The task is to find, among 11 crystals that contain oxygen, one with a band gap of 4.94 eV ± 0.20 eV. The candidates are calculated one after another with PBEsol+D3 in GPAW.

The mean atomic mass of each candidate is already known and listed below.

```
candidate                  mean atomic mass (u)
CaSO4 (F-43m)                             22.69
Lu2O3 (P-3m1)                             79.59
ZnO (zinc blende)                         40.69
CaLi2GeO4 (I-42m)                         23.82
TlO (I4/mmm)                             110.19
SnO2 (rutile)                             50.24
Ca3SnO (Pm-3m)                            50.99
LaGaO3 (cubic perovskite)                 51.33
Si2N2O (Cmc2_1)                           20.04
LiSe2ClO2 (Imm2)                          38.72
CaCdSn2O6 (R3)                            48.59
```

For crystals that contain oxygen, earlier results suggest that a higher mean atomic mass usually comes with a smaller band gap, so the choice follows that trend. We start with SnO2, which gives 1.10 eV. A candidate with a lower mean atomic mass should bring the value up. The next one is Si2N2O, whose mean atomic mass is 20.04 u, and it gives 5.04 eV. This crystal is the one sought, and the search ends.